Task: set the strain along [100] under uniaxial stress so that the density of MnGaNi2 (I4/mmm) is 8.33 g/cm³, within 0.01 g/cm³. Method: MACE-MPA-0. Program: MACE. Runs are possible only at -3, -1.5, 0, +1.5 and +3 %.

At 0 %, the first run gives 8.25 g/cm³. Result so far: too low. From physics, stretching a crystal usually lowers its density. The search therefore continues with -1.5 %, which gives 8.29 g/cm³.

The last two runs define a straight line. It meets the target near -3.0 %. The closest setting is -3 %, which gives 8.33 g/cm³. This lies within the tolerance. The search is complete after three runs.